### Search over biaxial strain in the (001) plane for a chosen minimum direct gap of Al5GaAs6 (Pmm2)

I want the biaxial strain in the (001) plane that brings the minimum direct gap of Al5GaAs6 (Pmm2) to 1.80 eV, within 0.02 eV, and I find it through HSE06@PBE calculations in GPAW. For the structures, I used the result of a relaxation with PBEsol done before these runs. In this workflow I am limited to the settings -1.2, 0, +1.2 and +2.4 %.

Starting at +1.2 %, I get 1.93 eV. The value is above the target. With a single run I cannot tell which direction lowers it, so I try 0 % next and get 2.07 eV. Drawing a straight line through the last two points, I expect the target at about +2.3 %. The run at +2.4 %, the nearest setting, gives 1.79 eV. The value is within the tolerance, which completes the search in three runs.

The following table gives the complete sequence of runs, in the order I ran them.

```
strain (%)  minimum direct gap (eV)
1.2                            1.93
0                              2.07
2.4                            1.79
```